Screening crystals of four elements by elastic constant C11

Among 11 crystals of four elements, we look for one with an elastic constant C11 of 259 GPa ± 9 GPa. Candidates are calculated one by one with PBE+D3(BJ) in SIESTA. Earlier calculations give the mean nearest-neighbour distance of each candidate:

| candidate | structure | mean nearest-neighbour distance (Å) |
|---|---|---|
| MgZnHg2Te4 | I-4 | 2.7266 |
| RbLuAsI | R3m | 3.0349 |
| Cs2CdCl2F2 | I4/mmm | 2.4910 |
| Sr2InSbO6 | P4/mmm | 2.1822 |
| K2MgH2F2 | I4/mmm | 2.2058 |
| MgZn3Te2S2 | P3m1 | 2.4873 |
| Ba3ZnP2S | P4/mmm | 2.7373 |
| KPb2PCl2 | P-6m2 | 3.0149 |
| AlGaIn2O6 | P-6m2 | 1.9780 |
| ZnHgTeSe | P3m1 | 2.5747 |
| LuTlPI | R3m | 2.8721 |

The choice follows a trend from earlier results for crystals of four elements: where the mean nearest-neighbour distance is larger, the elastic constant C11 is mostly lower. The first calculation, for ZnHgTeSe, gives an elastic constant C11 of 70 GPa. The result lies below the target. A crystal with a smaller mean nearest-neighbour distance comes next, AlGaIn2O6 (1.9780 Å), and gives 261 GPa. The result meets the target, so this crystal ends the search.